The aim was to find which of 12 crystals that contain tantalum had a mean nearest-neighbour distance of 2.582 Å, within 0.020 Å. The mean nearest-neighbour distance was calculated for one candidate at a time with rev-vdW-DF2 in VASP.

Known values of mean atomic mass for the candidates are listed below.

| candidate | structure | mean atomic mass (u) |
|---|---|---|
| TaAlO4 | P-4m2 | 45.3 |
| Ta3AlC | Pm-3m | 116.4 |
| Ta2W2Te7S | Cm | 137.9 |
| TaGeSnC | P3m1 | 96.1 |
| Ta4WN4Cl4 | P3m1 | 85.0 |
| TaNb2ReS8 | P2/m | 67.5 |
| TaWMo2Te8 | P3m1 | 131.5 |
| TaNb2MoSe8 | Pmm2 | 91.2 |
| Ta2W2Te7Se | Pm | 141.8 |
| K2TaNbO6 | R3m | 44.8 |
| TaPtSnS6 | P3m1 | 76.3 |
| TaWSe4 | P2/m | 113.4 |

The choice of the next candidate was guided by earlier results for crystals that contain tantalum: in these, a higher mean atomic mass was mostly found together with a larger mean nearest-neighbour distance. The search began with Ta2W2Te7Se, whose mean nearest-neighbour distance came out as 2.702 Å. To bring the value down, a lower mean atomic mass was needed. TaWMo2Te8, with a mean atomic mass of 131.5 u, came next and gave 2.751 Å. For TaWMo2Te8, the value moved the wrong way despite the rule of thumb, which showed that the mean atomic mass was not the only factor. The search was continued. To bring the value down, a lower mean atomic mass was needed. TaWSe4, with a mean atomic mass of 113.4 u, came next and gave 2.574 Å. The value was within the tolerance, so this crystal was taken as the result of the search.